Tuning the density of InTlCo4 (P-6m2) by pressure

Calculations with LDA in VASP 6.6.1 were used to determine at which pressure the density of InTlCo4 (P-6m2) came to 11.697 g/cm³, within 0.020 g/cm³. The calculations were restricted to the settings 0, 2, 4 and 6 GPa, and no other values were accessible.

Starting at 0 GPa, the first result was 11.567 g/cm³. Because pressure raises the density, and the value obtained so far was too low, the appropriate next setting was 4 GPa. It gave 11.818 g/cm³. A straight line through the last two runs reached the target at about 2.1 GPa. The nearest available setting was 2 GPa, which gave 11.695 g/cm³. This met the target within the tolerance, which concluded the search.